The aim was to find the share of Ga replaced by In that brings the density of GaAl3N4 (P3m1) to 4.197 g/cm³, within a tolerance of 0.020 g/cm³, on the basis of PBEsol calculations carried out in VASP 6.6.1. Runs can be carried out only at 0, 33.3, 66.7 and 100 %, with no intermediate settings.

Starting at 0 %, we obtain 4.013 g/cm³. With the first run placed at one end of the range of settings and its result too low, all remaining candidates lie on a single side. Among them, 33.3 % comes next, and it gives 4.186 g/cm³. With this result inside the tolerance, the search stops, having taken two runs in total.